I searched for the strain along [1-100] under uniaxial stress that gives GaSe (R3m) a volume per atom of 23.837 Å³, accepting a deviation of 0.020 Å³. All runs used LDA with CP2K. Calculations can only be run at the following settings: -2, -1, 0, +1 and +2 %.

At 0 %, the calculation gives 23.693 Å³. At this point the result is too low. It is known that stretching a crystal usually gives it more volume, so the search moves to +1 %. This gives 23.796 Å³. That moved toward the target without reaching it. Continuing in the same direction to +2 % gave 23.905 Å³. Neither +1 % nor +2 % gives a result within the tolerance, although the target of 23.837 Å³ lies between their results and the two are neighbouring settings. The search therefore ends with no match. The better of the two is +1 %, at 23.796 Å³, and a straight line between the results would meet the target near +1.4 %.